Which pressure gives the wanted volume per atom for Mg2ZnCdO4 (R-3m)

For Mg2ZnCdO4 (R-3m), I need the pressure that brings the volume per atom to 9.52 Å³, within 0.03 Å³. The runs use LDA in SIESTA 5.4.2. I can only run the calculation at 0, 5, 10 and 15 GPa.

I begin with 0 GPa and get 10.01 Å³.

So far the result is too high. I know that pressure lowers the volume per atom. That points to 5 GPa, and there I got 9.75 Å³.

A linear estimate gives about 9.4 GPa. I take 10 GPa, the nearest setting, and get 9.52 Å³.

This is close enough to 9.52 Å³. The search ends after three runs.